The aim is to locate the strain along [001] under uniaxial stress for which TiRh (P4/mmm) has a Fermi velocity of 3.477 ×10⁵ m/s, accurate to 0.010 ×10⁵ m/s, and Quantum ESPRESSO calculations at the LDA level serve this purpose. Only the settings -3, -1.5, 0, +1.5 and +3 % are accessible to the calculations, which restricts the comparison to these points.

At 0 %, the initial calculation yields 3.578 ×10⁵ m/s. The result exceeds the target, but one run alone does not reveal which way to move, so a further calculation at -1.5 % follows and gives 3.528 ×10⁵ m/s. A straight line through the last two runs reaches the target at about -3.0 %, and the nearest available setting, -3 %, gives 3.474 ×10⁵ m/s. Since this meets the target of 3.477 ×10⁵ m/s within the tolerance, the search ended here, having required three runs in all.

Each of the calculations discussed above is listed in the table that follows, in the order in which it was run.

| strain (%) | mean Fermi velocity (×10⁵ m/s) |
|---|---|
| 0 | 3.578 |
| -1.5 | 3.528 |
| -3 | 3.474 |